### Finding a target shear modulus among crystals of space group R-3m that contain platinum

Calculations with PET-OMAD-S in UPET 0.3.1, one candidate at a time, should find which of 12 crystals of space group R-3m that contain platinum has a shear modulus of 53 GPa within 2 GPa.

Earlier calculations provide the following values of the formation energy for the candidates.

```
candidate   formation energy (eV/atom)
Al4CuPt                         -0.510
NaPt4Sb2                        -0.288
Cu2AgPt                         -0.018
PtSn3S8                         -0.443
LiPt2S3                         -0.628
Cu5Pt3                          -0.135
NaPt2S3                         -0.645
Ag5Pt3                           0.000
Lu4Ag2AuPt                      -0.729
AuPt                             0.035
NbPt                            -0.347
Pd5Pt3                          -0.041
```

The choice follows a trend from earlier results for crystals of space group R-3m that contain platinum: those with a higher formation energy mostly have a higher shear modulus.

We begin with Cu2AgPt and obtain 57 GPa. The result lies above the target. We therefore turn to Pd5Pt3, whose formation energy of -0.041 eV/atom is lower, and obtain 52 GPa. This value meets the target of 53 GPa, so the search has found its crystal.